**Finding a target density among crystals that contain sulfur**

Which of 13 crystals that contain sulfur has a density of 3.477 g/cm³, within 0.200 g/cm³? This is answered by calculating the density of one candidate at a time, with optB88-vdW in SIESTA. For every candidate, the mean atomic mass is already known. It is given in the following table.

| candidate | mean atomic mass (u) |
|---|---|
| CdS (zinc blende) | 72 |
| ScNbS4 (P2/m) | 44 |
| LiScS2 (R-3m) | 29 |
| W2Se3S (Pmn2_1) | 106 |
| Hf3As2S3 (P-62m) | 98 |
| RbKS3 (Cmc2_1) | 44 |
| Mg5Se2S3 (R3m) | 38 |
| CrS2 (P-3m1) | 39 |
| ZrHfSeS3 (P3m1) | 74 |
| WSnSe2S2 (P2/m) | 87 |
| CdSnS2 (P4mm) | 74 |
| Li6SeS2 (I4/mmm) | 21 |
| CdAgAsS3 (Cc) | 65 |

Among crystals that contain sulfur, earlier results suggest that a higher mean atomic mass mostly goes with a higher density. The search uses this to choose the next candidate.

The search starts with CdS, whose density turns out to be 4.603 g/cm³. To bring the result down, the search picks a crystal with a lower mean atomic mass: CdAgAsS3 (65 u). It gives 4.801 g/cm³. CdAgAsS3 did not follow the rule of thumb: its result lies further from the target. The mean atomic mass is therefore not all that matters. The search goes on. To bring the result down, the search picks a crystal with a lower mean atomic mass: ScNbS4 (44 u). It gives 3.497 g/cm³. The search stops here, since this crystal is the one that was looked for.